### The effective electron mass of crystals that contain zinc: a search for a target value

The question is this. Which of 11 crystals that contain zinc has an effective electron mass of 0.06 mₑ, within 0.01 mₑ? The effective electron mass is calculated for one candidate at a time, with r2SCAN in GPAW 26.7.0. Each candidate's band gap is available from earlier calculations. These values appear in the table that follows.

| candidate | band gap (eV) |
|---|---|
| Mg2Zn2Cd4Te5Se3 (Pm) | 1.20 |
| K4ZnAs2 (R-3m) | 1.15 |
| Mg5ZnO6 (P31m) | 3.71 |
| ZnBe2H6 (C222) | 5.68 |
| ZnIn2Se2S2 (Cmm2) | 1.47 |
| Zn5CdS6 (P3m1) | 2.14 |
| ZnAlInO4 (Imma) | 2.77 |
| Na12Zn2SeS7 (P3m1) | 2.60 |
| RbScZnN2 (P-4m2) | 1.12 |
| ZnCdHgTe3 (Imm2) | 0.70 |
| ZnAg2GeTe4 (I-4) | 0.41 |

For crystals that contain zinc, earlier results indicate that the band gap and the effective electron mass tend to rise together. This informs which candidate to try. We begin with K4ZnAs2. The result is 0.27 mₑ. The result lies above the target. We therefore turn to a crystal with a smaller band gap: ZnAg2GeTe4, at 0.41 eV. Its value is 0.06 mₑ. This crystal meets the requirement, and the search ends.